The aim was to find, among 13 crystals that contain oxygen, a crystal with a volume per atom of 14.120 Å³ within 0.400 Å³. Calculations used PBE in VASP, one candidate after another.

The mean atomic mass of each candidate is known and given in the table.

| candidate | structure | mean atomic mass (u) |
|---|---|---|
| AgAuO | P4/mmm | 106.9 |
| ScFe3O6 | R3 | 30.8 |
| CoO | R-3m | 37.5 |
| AlGaIn2Cd2O8 | C2/m | 48.5 |
| Mg5CuO6 | P2/m | 23.4 |
| La2Ti2O7 | Cmc2_1 | 44.1 |
| CsScW2O8 | P-3m1 | 56.1 |
| SrFe4PbO6 | Cmmm | 51.2 |
| CoRuO3 | R3c | 41.6 |
| ScGaCu2O4 | P-3m1 | 38.2 |
| BaSeO4 | F-43m | 46.7 |
| ZrO2 | Pca2_1 | 41.1 |
| CaCu2O3 | Pmmn | 35.9 |

The choice of candidates followed a trend from earlier results for crystals that contain oxygen. In these, the mean atomic mass and the volume per atom mostly rise together.

The first calculation, for La2Ti2O7, gives 12.996 Å³. The result falls short of the target. SrFe4PbO6, with its higher mean atomic mass of 51.2 u, gives 14.172 Å³. Its value matches 14.120 Å³ within the tolerance, so this crystal is the one we looked for.